## InCu3Ag2Sn2 (Pm): dependence of the lattice parameter a on pressure

Calculations with PET-OMAD-S in UPET were used to find the pressure that brings the lattice parameter a of InCu3Ag2Sn2 (Pm) to 5.3592 Å within 0.0020 Å. The computed settings are restricted to 0, 1.5, 3 and 4.5 GPa.

The initial calculation at 0 GPa yields 5.3714 Å.

It is known that pressure usually shortens the lattice parameters. As the value so far is too high, the next run used 1.5 GPa and yielded 5.3582 Å. The deviation from the target of 5.3592 Å is within the tolerance, and the search ends after two runs.